Which of 13 sheets that contain selenium has an electron affinity of 3.18 eV, to within 0.09 eV? The electron affinity is calculated with HSE06@PBE in GPAW 26.7.0, one candidate at a time. The structures used here were relaxed in advance at the PBEsol level.

Each candidate has a known band gap from earlier calculations. They are as follows.

| candidate | band gap (eV) |
|---|---|
| Hf3Se5S | 1.71 |
| HfSn3Se6S2 | 0.94 |
| ZrHf2Se2S4 | 1.63 |
| HfSn3Se2S6 | 1.38 |
| Zr2Hf2Se3S5 | 1.56 |
| In2Se5 | 1.97 |
| TaNbSe2S2I4 | 2.15 |
| Hf2SeS3 | 1.65 |
| WMo3Se8 | 2.02 |
| GeSnSe2S2 | 1.04 |
| BiSb3TeSe5 | 1.02 |
| MgIn2Se4 | 1.66 |
| ZnAl2Se4 | 2.09 |

Earlier results suggest a rule for sheets that contain selenium. Those with a larger band gap mostly show a smaller electron affinity, and the next candidate is picked accordingly.

For ZrHf2Se2S4, the first candidate, the electron affinity is 4.72 eV. Too high. The next candidate should have a larger band gap, so ZnAl2Se4 (2.09 eV) is tried. It gives 3.16 eV. The crystal matches the target of 3.18 eV, so no further crystals need checking.